Finding the right strain along [110] under uniaxial stress for a chosen volume per atom in SrTiO3 (cubic perovskite)

We look for the strain along [110] under uniaxial stress that gives SrTiO3 (cubic perovskite) a volume per atom of 11.95 Å³, within 0.01 Å³. Each run is a PET-OMat-S+D3(BJ) calculation in UPET. Runs were possible at a fixed set of settings only. These were -1, 0, +1 and +2 %.

At 0 %, the calculation gives 12.01 Å³.

The current value is too high. Here the physics helps, since stretching a crystal usually gives it more volume. The next setting is therefore -1 %. It gives 11.95 Å³. That is within the tolerance, and the search ends.